Among 9 crystals of space group P-42_1m, one is sought whose minimum direct gap equals 2.0 eV to within 0.2 eV. Candidates are calculated in turn with GLLB-SC, using GPAW. All structures used here were first relaxed with PBEsol.

The mean atomic mass is already known for each candidate and is listed below:

| candidate | mean atomic mass (u) |
|---|---|
| AlSbO4 | 35.5 |
| WO3 | 58.0 |
| BaSe3 | 93.6 |
| YAgTe2 | 113.0 |
| AlPO4 | 20.3 |
| NbAlO4 | 30.6 |
| TaAlO4 | 45.3 |
| SnSiO4 | 35.1 |
| GeSnO4 | 42.6 |

The selection is guided by a trend found earlier for crystals of space group P-42_1m: those with a higher mean atomic mass tend to have a smaller minimum direct gap.

The search begins with AlSbO4. Its minimum direct gap is calculated to be 4.7 eV. This is too high, so a crystal with a higher mean atomic mass is taken next: BaSe3, whose mean atomic mass is 93.6 u. It gives 2.0 eV. This crystal is the one sought, and the search concludes after two runs.